Using VASP with PBEsol, we look for the biaxial strain in the (100) plane at which the maximum atomic spin moment of Lu2FeCoC2 (Pmmm) comes to 1.144 μB, to within 0.020 μB. At settings other than -1.2, 0, +1.2 and +2.4 %, no runs can be done.

With 0 % as the starting point, the value is 1.237 μB. One point cannot show which way lowers the value, so a second run is made at −1.2 %: 1.132 μB.

This falls within the tolerance, so the search for 1.144 μB ends with two runs. For exactly 1.144 μB, interpolation gives about −1.06 %.